## Density of Ti2VCN2 (C2/m) as a function of biaxial strain in the (100) plane

GFN1-xTB calculations in tblite locate the biaxial strain in the (100) plane that gives Ti2VCN2 (C2/m) a density of 6.015 g/cm³, within 0.005 g/cm³. The available runs cover -1.5, -1, -0.5 and 0 % and no settings in between.

At 0 %, the first run yields 5.943 g/cm³.

The current result is too low, and stretching a crystal usually lowers its density. The search therefore tries -1 % next and obtains 6.015 g/cm³. That result meets the tolerance, and the search ends after two runs.